A wanted effective electron mass among crystals of three elements

Task: among 11 crystals of three elements, find one with an effective electron mass of 0.42 mₑ, within 0.01 mₑ. The effective electron mass is calculated one candidate at a time with r2SCAN in VASP.

For each candidate, earlier calculations have already given the minimum direct gap:

```
candidate  structure  minimum direct gap (eV)
HfSnO4        P4/nbm                      3.7
Cs2CdCl4      I4/mmm                      4.2
Cu2PbO2         C2/c                      1.0
Cs2SnI6        Fm-3m                      0.5
Pb2SeS        Pmn2_1                      0.7
Mg2SeS         P-4m2                      3.5
Ca3SiO          Imma                      0.3
Zr3HfS8         Amm2                      1.3
Ge2SiN4           Cc                      3.3
ScBiO3        I4/mcm                      1.6
K3NaH4          Pmmm                      3.5
```

Among crystals of three elements, those with a larger minimum direct gap mostly have a larger effective electron mass, according to earlier results. The choice follows that.

To begin, Cs2CdCl4 was calculated. It gives 0.51 mₑ. Above target, so Ge2SiN4 is chosen for its smaller minimum direct gap of 3.3 eV. It yields 0.31 mₑ. Linear estimate from the last two results: a minimum direct gap near 3.8 eV. Of the remaining candidates, HfSnO4, at 3.7 eV, comes nearest. Result: 0.43 mₑ. That matches 0.42 mₑ within the tolerance, so this is the crystal.